I search for the biaxial strain in the (0001) plane at which the mean nearest-neighbour distance of Zr3Mo3Bi2 (R32) comes to 2.7547 Å, accepting a deviation of 0.0020 Å. Each run is a PET-MAD-S 1.6 calculation in UPET 0.3.1. Only the following settings can be computed: -3, -2, -1 and 0 %.

I start at 0 %, which gives 2.7661 Å. With the value too high, I use the fact that stretching a crystal usually moves its atoms apart and pick -2 % next. This gives 2.7418 Å. The straight line through the last two runs crosses the target at about -0.9 %. I therefore calculate at -1 %, the nearest setting, which yields 2.7541 Å. The run at -1 % gives 2.7541 Å, which lies within the tolerance. So the answer is -1 %, found in three runs.

Here is the full list of runs, kept in the order I ran them.

| strain (%) | mean nearest-neighbour distance (Å) |
|---|---|
| 0 | 2.7661 |
| -2 | 2.7418 |
| -1 | 2.7541 |